Required pressure for a given lattice parameter a of SrZn2P2 (P-3m1)

The question is at which pressure the lattice parameter a of SrZn2P2 (P-3m1) reaches 3.992 Å, within 0.009 Å. I answer it with PET-MAD-S 1.6 calculations in UPET 0.3.1. For this check, calculations are possible at 0, 3, 6 and 12 GPa only, and I cannot add intermediate settings.

My first setting was 0 GPa, which gives 4.079 Å. Status: the value is too high. From physics, pressure usually shortens the lattice parameters. I therefore ran 6 GPa next, which returned 3.975 Å. Since the target falls between the values at 0 GPa and 6 GPa, I chose 3 GPa, which lies between them, and got 4.022 Å. Conclusion: no available setting gives 3.992 Å within tolerance. The results for 3 GPa and 6 GPa, which sit next to each other, fall on either side of it. 6 GPa comes closest with 3.975 Å. Interpolating linearly between the two, I expect the target at about 4.9 GPa.

I list the runs here in the sequence in which I carried them out.

| pressure (GPa) | a (Å) |
|---|---|
| 0 | 4.079 |
| 6 | 3.975 |
| 3 | 4.022 |